Matching a set minimum direct gap for ZnSe (zinc blende) by varying the strain along [110] under uniaxial stress

Runs with TASK in GPAW are used to determine the strain along [110] under uniaxial stress at which ZnSe (zinc blende) has a minimum direct gap of 2.72 eV, within 0.01 eV. Structural relaxation was carried out separately, with r2SCAN, before these values were calculated. Calculations are available only at 0, +1.5, +3 and +4.5 %.

The first run, at 0 %, gives 2.86 eV. With the first result too high at an end of the range, only one side of the settings was left to try. Setting +3 % came next and yielded 2.72 eV. This meets the target within the tolerance, so the search is complete after two runs.